# Finding the biaxial strain in the (100) plane that gives Al2In4SbAs5 (Cm) a target in-plane stress

At what biaxial strain in the (100) plane does the in-plane stress of Al2In4SbAs5 (Cm) reach 1.079 GPa, within 0.200 GPa? We answer this with r2SCAN calculations in VASP 6.6.1. We can carry out calculations at -2, -1, +1 and +2 %, and at no other settings.

The first run, at -1 %, gives -1.226 GPa.

The value so far is too low. Since more stretching needs more tensile stress, the next run uses +2 %, which gives 2.347 GPa.

The last two points, joined by a straight line, meet the target at about +0.9 %. We used +1 %, the nearest setting, which gives 1.206 GPa.

That is close enough: 1.206 GPa at +1 %, against a target of 1.079 GPa.